Target: a density of 6.24 g/cm³ for Ba3In2O6 (I4/mmm), tolerance 0.01 g/cm³. Variable: biaxial strain in the (100) plane. Calculations: PBE in the unnamed plane-wave code. The accessible settings are limited to -2.4, -1.6, -0.8 and 0 %.

At -0.8 %, the first result is 6.28 g/cm³. Status: too high. Because stretching a crystal usually lowers its density, the search moves to 0 %, which yields 6.24 g/cm³. The target of 6.24 g/cm³ is met within tolerance, and the search stops here.